**Locating a target effective hole mass among crystals that contain nitrogen**

One candidate at a time, the effective hole mass of 11 crystals that contain nitrogen is calculated with SCAN in VASP 6.6.1 until one lies within 0.040 mₑ of 0.558 mₑ. Earlier calculations give the band gap of each candidate, as listed below.

| candidate | band gap (eV) |
|---|---|
| AlIn5N6 (P31m) | 0.6 |
| CaCN2 (R-3m) | 3.9 |
| Y2Sc5GaN8 (C222) | 0.7 |
| GaN (wurtzite) | 2.2 |
| ScGaB2N4 (P-42m) | 2.7 |
| YAlN2 (R-3m) | 1.1 |
| ZrSi4GeN8 (F-43m) | 3.3 |
| ScBN2 (P-4m2) | 1.0 |
| YGa3InN5 (Imm2) | 1.2 |
| YScAl2N4 (P4/mmm) | 0.8 |
| InB2PN2 (P3m1) | 0.6 |

Among crystals that contain nitrogen, a larger band gap has mostly gone with a larger effective hole mass in earlier results. The choice of candidates follows this trend.

The first candidate is AlIn5N6, with an effective hole mass of 0.234 mₑ. Since the result is below the target, the next candidate has a larger band gap. The choice is YGa3InN5 (1.2 eV), which gives 0.536 mₑ. Here the search stops, since this crystal meets the target within the tolerance.